I looked for a mean nearest-neighbour distance of 2.913 Å, within 0.030 Å, among 10 crystals of two elements. Each candidate was calculated in turn, using PBEsol in VASP. Each candidate's mean atomic mass was already available:

```
candidate  structure  mean atomic mass (u)
SiC        rock salt                 20.05
CaSe3           Pmm2                 69.25
Mg2Ge           Pnma                 40.41
NiSi            Pnma                 43.39
AlCl3      ReO3 type                 33.33
FeW        CsCl type                119.84
Ge9Sn           Imm2                 77.24
Cu2Ir         I4/mmm                106.44
SrLa          P4/mmm                113.27
TaIn       CsCl type                147.88
```

Among crystals of two elements, a higher mean atomic mass mostly goes with a larger mean nearest-neighbour distance. That guides the choice here.

CaSe3 came first, with a result of 2.680 Å. That is too low, so I picked a crystal with a higher mean atomic mass: Ge9Sn, at 77.24 u. It gave 2.471 Å. The result for Ge9Sn moved away from the target, against the rule of thumb. So mean atomic mass isn't all that counts. I carried on with the search. Since the value falls short of the target, the next candidate should have a higher mean atomic mass. I chose FeW (119.84 u) and obtained 2.578 Å. The result was below the target. So I went to a higher mean atomic mass and chose TaIn (147.88 u). That gave 2.907 Å. That matches 2.913 Å within the tolerance. This is the one. It took four runs.